## Search of crystals of space group R-3m for a set value of Fermi velocity

Calculations with PBE in Quantum ESPRESSO are used to find, among 16 crystals of space group R-3m, one whose Fermi velocity is 3.490 ×10⁵ m/s within 0.400 ×10⁵ m/s. Candidates are taken one at a time.

Previous calculations give the mean nearest-neighbour distance for each of the candidates. These values are set out in the table that follows.

\begin{tabular}{lr}
\hline
candidate & mean nearest-neighbour distance (Å) \\
\hline
ZnHg & 2.8622 \\
Cd2AsI & 2.9286 \\
GaBi & 3.2572 \\
TiAlC2 & 2.1535 \\
MgSiP2 & 2.4993 \\
NbW & 2.8155 \\
Ti2CO & 2.1308 \\
CaZrSb2 & 3.0032 \\
Zr2BC & 2.3786 \\
Cd2AsBr & 2.8768 \\
MgAl & 3.0094 \\
InPb & 3.4680 \\
FeNi2Pt & 2.5189 \\
AlGa & 2.8830 \\
VW & 2.6526 \\
LiTiS2 & 2.5038 \\
\hline
\end{tabular}

Among crystals of space group R-3m, a larger mean nearest-neighbour distance has mostly gone with a higher Fermi velocity in earlier results, and the choice of candidates is guided by this.

The search starts with GaBi, which gives 11.017 ×10⁵ m/s.

Since the result exceeds the target, LiTiS2 is chosen next for its smaller mean nearest-neighbour distance of 2.5038 Å. Its value is 2.979 ×10⁵ m/s.

A linear estimate based on the last two results puts the required mean nearest-neighbour distance at about 2.5517 Å. The nearest candidate left is FeNi2Pt, with 2.5189 Å, and the calculation gives 3.291 ×10⁵ m/s.

Being within the tolerance, this crystal satisfies the search, and no further candidates are examined.